We searched for the pressure that gave Al2GaAs3 (Imm2) a change in volume per atom of -2.10 %, within 0.20 %. The calculations used PET-OMAD-S+D3(BJ) in UPET. The answer had to come from runs at 1.5, 3, 4.5 and 6 GPa. Those were the only settings allowed.

We started at 4.5 GPa. The result was -5.38 %. The value lay below the target. One run could not tell us which way to move. At 3 GPa, we got -3.77 %. We drew a straight line through the last two results. It hit the target near 1.4 GPa. We ran the closest setting, 1.5 GPa, and got -2.00 %. This was within the tolerance. The search stopped.